# Exercise: searching crystals of three elements for a wanted maximum zone-centre phonon frequency without LO shift

This example searches among 12 crystals of three elements. The goal is a maximum zone-centre phonon frequency without LO shift of 407.90 cm⁻¹, within 30.00 cm⁻¹. Each run calculates one candidate with PW91 in GPAW. Start with what is known. Earlier calculations give the following volumes per atom for the candidates.

\begin{tabular}{lr}
\hline
candidate & volume per atom (Å³) \\
\hline
ScAlN2 (P4/mmm) & 10.131 \\
LaH2F (P6/mmm) & 17.630 \\
GaAlP2 (P3m1) & 21.055 \\
Ga3As2P (Imm2) & 22.961 \\
BaZrO3 (cubic perovskite) & 15.015 \\
GaInSb2 (P-4m2) & 32.818 \\
AlBAs2 (R3m) & 18.680 \\
TiAlNi2 (Heusler) & 12.807 \\
TiSiO4 (I-4) & 21.038 \\
Al2AsP (R3m) & 22.135 \\
GaInP2 (P-4m2) & 23.635 \\
BaSnO3 (cubic perovskite) & 14.488 \\
\hline
\end{tabular}

Earlier results for crystals of three elements show that those with a larger volume per atom mostly have a lower maximum zone-centre phonon frequency without LO shift. We use this to choose the next candidate.

1. We start with LaH2F. The result is 1108.16 cm⁻¹.
2. The result lies above the target. So we turn to GaInP2, which has a larger volume per atom of 23.635 Å³. Its value is 329.86 cm⁻¹.
3. By a linear estimate, the target needs a volume per atom of about 23.033 Å³. The nearest crystal left is Ga3As2P, with 22.961 Å³. Its value is 347.06 cm⁻¹.
4. The value is below the target. The next candidate should have a smaller volume per atom. We take Al2AsP, whose volume per atom is 22.135 Å³. The result is 409.35 cm⁻¹.

The search ends here, since this crystal is the one we looked for.